The objective was a volume per atom of 24.29 Å³ (tolerance 0.03 Å³) for LuYZrTa (Pmm2), adjusted through the biaxial strain in the (001) plane. Runs were done in SevenNet with SevenNet-l3i5. The available runs covered -2.25, -1.5, -0.75 and 0 %, and nothing in between or beyond.

Run one was done at -0.75 % and gave 24.64 Å³. The last result was too high. The next setting, -1.5 %, was chosen on the side indicated by the fact that stretching a crystal usually gives it more volume. It gave 24.47 Å³.

A straight-line estimate through the last two results gave roughly -2.29 %. Rounded to the nearest available setting, -2.25 %, this yielded 24.30 Å³. This satisfied the target value, 24.29 Å³, within the tolerance. The search was stopped after three runs.